To find the share of Al replaced by In at which the longitudinal speed of sound of AlP (zinc blende) comes to 7.144 km/s (within 0.100 km/s), I ran GFN1-xTB calculations in tblite. As for the grid, it covers 0, 25, 50 and 100 % and nothing in between, since no other settings could be run.

I began at 100 % and got 4.748 km/s. With the first run at the end of the range already too low, the search could only move one way. Running 50 % gave 5.520 km/s. That moved the right way but not far enough, so the next run is at 25 %, further on. It gives 6.154 km/s. Right direction, not far enough. Going further to 0 % gives 7.166 km/s. With that, the target is met within tolerance and no further runs are needed.

For reference, this table lists every run from the steps above, in order.

| share replaced (%) | longitudinal speed of sound (km/s) |
|---|---|
| 100 | 4.748 |
| 50 | 5.520 |
| 25 | 6.154 |
| 0 | 7.166 |